Finding the biaxial strain in the (0001) plane at which K5AgS3 (P-62m) reaches a target mean nearest-neighbour distance

Which biaxial strain in the (0001) plane gives K5AgS3 (P-62m) a mean nearest-neighbour distance of 2.87 Å? We accept results within 0.01 Å. The calculations use Quantum ESPRESSO with PBEsol. We can only run the calculation at -3, -1.5, 0, +1.5 and +3 %. No other settings are available.

The first run, at 0 %, gives 2.85 Å. So far the result is too low. Because stretching a crystal usually moves its atoms apart, the next setting is +3 %. It gives 2.89 Å.

Fit a straight line to the last two points. It predicts the target at about +1.5 %. So we try +1.5 %, which gives 2.87 Å. The result at +1.5 %, 2.87 Å, lies within the tolerance. We stop after three runs.